In this exercise we ask at which thickness of a film with (10-10) faces the mean nearest-neighbour distance of ScHf5 (P-62m) reaches 2.9318 Å, within 0.0100 Å. We answer the question with SevenNet-l3i5 calculations in SevenNet 0.13.0. Keep in mind that runs are available only at 4.8, 9.5, 14.3 and 19.1 Å, so the answer has to be one of these values.

We begin with a run at 14.3 Å, which gives 3.1200 Å. This is too high, and from a single run we cannot tell which way to go, so we make a second run at 19.1 Å. It gives 3.1252 Å. Because the result moved away from the target, we switch to the opposite side and run at 9.5 Å, which gives 3.1095 Å. Since the last step helped but fell short, we take a further step to 4.8 Å. The result is 2.9335 Å. At 4.8 Å the result of 2.9335 Å lies within the tolerance, and after four runs the search is complete.